**Searching crystals of the CsCl type for a target volume per atom**

Search over 9 crystals of the CsCl type. Target volume per atom: 7.3 Å³ within 0.6 Å³. Each candidate is a separate BLYP+D3(BJ) calculation in VASP.

The mean atomic mass is already known for every candidate:

```
candidate	mean atomic mass (u)
PbSe	143
MgB	18
ClO	26
LiF	13
CuPd	85
TiCo	53
KI	83
AlFe	41
AlRu	64
```

Guide for this search: among crystals of the CsCl type, those with a higher mean atomic mass mostly have a larger volume per atom. This comes from earlier results.

The search starts with KI, which gives 37.3 Å³. Too high. So the next pick has a lower mean atomic mass. LiF, with 13 u, gives 7.6 Å³. The target was 7.3 Å³. This crystal meets it. No further candidates are needed.